To find the share of Zr replaced by Hf that brings the band gap of BaZr2SnO6 (Pmm2) to 2.968 eV (tolerance 0.020 eV), we ran a series of PBEsol calculations in VASP. Only the settings 0, 25, 50, 75 and 100 % are accessible in the present set of runs.

The first run, at 75 %, gives 3.090 eV. To establish a direction after this too-high value, we calculated at 100 %, obtaining 3.167 eV. The linear estimate from the last two runs is about 35 %. Choosing the nearest setting, 25 %, gives 2.860 eV. A straight line through the last two runs reaches the target at about 51 %. The nearest available setting, 50 %, gives 2.969 eV. No further settings were tried, as this value falls within the tolerance. The search thus required four runs.